### A search among crystals of space group P3m1 that contain nitrogen for a given formation energy

The search looks among 13 crystals of space group P3m1 that contain nitrogen for one with a formation energy of -0.369 eV/atom ± 0.050 eV/atom. Candidates are calculated one by one with PBEsol in the unnamed plane-wave code. Values of volume per atom from earlier calculations are available for all candidates and are shown in the following table.

\begin{tabular}{lr}
\hline
candidate & volume per atom (Å³) \\
\hline
ZrHfCr2C2N2 & 10.61 \\
Nb2CN & 13.36 \\
Ga2SbAsN2 & 17.09 \\
Ga3AlN4 & 11.15 \\
HfMnN2 & 10.71 \\
MgGeBiN & 21.48 \\
Ga3PN2 & 14.01 \\
Ga2PN & 15.52 \\
ZnMoN2 & 9.84 \\
Y3ScIn4B4N12 & 12.42 \\
HfTa3Nb2N6 & 10.63 \\
CaTiN2 & 12.44 \\
Ti2VCN2 & 9.15 \\
\hline
\end{tabular}

Within crystals of space group P3m1 that contain nitrogen, earlier results link a larger volume per atom to a higher formation energy in most cases. Candidates are chosen with this in mind.

For Ga2PN, the first candidate, the formation energy comes out at -0.225 eV/atom.

Too high. Next is Ga3PN2, whose volume per atom is smaller at 14.01 Å³. Result: -0.289 eV/atom.

A linear estimate from the last two results points to a volume per atom near 12.12 Å³. The closest remaining candidate is Y3ScIn4B4N12, at 12.42 Å³, with -0.465 eV/atom.

The last two results, on a straight line, place the target near a volume per atom of 13.29 Å³. We take Nb2CN, the closest of the rest at 13.36 Å³, and obtain -0.390 eV/atom.

This value matches the target of -0.369 eV/atom within the tolerance, so the search ends with this crystal.